Choice of share of Zr replaced by Sn for a target density in Zr3HfO8 (C2/m)

For Zr3HfO8 (C2/m) I look for the share of Zr replaced by Sn that brings the density to 7.50 g/cm³ within 0.06 g/cm³. The runs are PBEsol calculations done in GPAW 26.7.0. I can only run calculations at the following settings: 0, 33.3, 66.7 and 100 %.

A first calculation at 0 % yields 6.37 g/cm³.

I began at an extreme setting, and the value came out too low. That leaves the settings on a single side, and of these I take 33.3 % next. The result is 6.72 g/cm³.

The change was in the right direction but too small, so I take 66.7 % next and obtain 7.10 g/cm³.

That moved toward the target without reaching it. I continue in the same direction to 100 % and get 7.49 g/cm³.

This meets the target of 7.50 g/cm³ within the tolerance, so no further run is needed.

The following table collects the runs I have described, kept in the order I ran them.

```
share replaced (%)  density (g/cm³)
0                              6.37
33.3                           6.72
66.7                           7.10
100                            7.49
```